The target is a minimum direct gap of 0.40 eV for ZnHgS2 (P6_3mc), within 0.01 eV. To find the pressure that gives it, runs with PBE in Quantum ESPRESSO were made. At present, runs can be set up at 0, 1.5, 3 and 4.5 GPa only.

The first run, at 4.5 GPa, gives 0.48 eV.

Because the opening run already used the outermost setting and came out too high, the search could move in one direction only. The next run used 3 GPa, with the result 0.44 eV.

A straight line through the last two runs reaches the target at about 1.5 GPa. The nearest available setting is 1.5 GPa, which gives 0.40 eV.

This lies within the tolerance, and the search ends here.